A survey of crystals of three elements for a chosen effective hole mass

Calculations with GPAW at the SCAN level are applied to 12 crystals of three elements, one at a time, to find a crystal whose effective hole mass is 0.8 mₑ within 0.1 mₑ. The geometries entering these calculations stem from an earlier relaxation with PBEsol. For each of the candidates, the band gap has already been calculated in earlier work, and these values are collected in the table below.

```
candidate         band gap (eV)
Al3P2N (P3m1)              0.48
KInSe2 (I4/mcm)            2.21
LuNbO4 (P-4m2)             1.76
Al3AsP2 (I-4m2)            1.80
TiSiC2 (R3m)               1.55
Ga3In5Se8 (C2)             0.67
TiSiO4 (Cmmm)              1.55
LaScO3 (P3m1)              4.00
MgZnSe2 (P3m1)             2.18
SrPb3Te4 (Pm-3m)           0.96
TaNbN2 (Imm2)              0.57
SnSiO4 (P2_1/c)            2.81
```

Among crystals of three elements, earlier results indicate that a larger band gap mostly goes together with a larger effective hole mass, which served as a guide in selecting the next candidate.

The first calculation, for MgZnSe2, returns 0.4 mₑ. Because the last value is too low, SnSiO4 is chosen next for its larger band gap of 2.81 eV, yielding 1.5 mₑ. A straight line through the last two results puts the target at a band gap of about 2.41 eV. Of the remaining candidates, KInSe2 comes nearest with 2.21 eV, and it gives 0.8 mₑ. This crystal is therefore the one that was sought, and the search ended there.